Which biaxial strain in the (100) plane gives AlB3N4 (P-4m2) a Poisson's ratio of 0.200, within 0.001? Runs with PBEsol in Quantum ESPRESSO settle the question. Calculations are available only at the following settings: -2.25, -1.5, -0.75 and 0 %.

The first run, at 0 %, gives 0.191.

Because the first setting lay at the limit of the range and the value came out too low, only one side is left to search. The run at -0.75 % gives 0.200.

The value falls inside the tolerance around the target, 0.200, and the search ends.